# Finding the biaxial strain in the (001) plane at which CdTe (zinc blende) reaches a target minimum direct gap

I looked for the biaxial strain in the (001) plane that brings the minimum direct gap of CdTe (zinc blende) to 0.499 eV, within 0.007 eV, using PBE in ABINIT 10.8.3 and trying one setting after another. Bear in mind that the calculations can be set up at 0, +0.5, +1 and +1.5 % and at no other settings.

My starting point was 0 %, and the result there was 0.585 eV. With the first run at the very end of the range and its value too high, there was just one direction left to go. +1 % came next and gave 0.517 eV. The change was in the right direction, only too small, so I moved further to +1.5 %. That gave 0.484 eV. The search ended without a match. The target of 0.499 eV lies between the results for the neighbouring settings +1 % and +1.5 %, but neither comes within the tolerance. +1.5 % is the closer one, giving 0.484 eV. Interpolating linearly between the two, the target would be reached at about +1.27 %.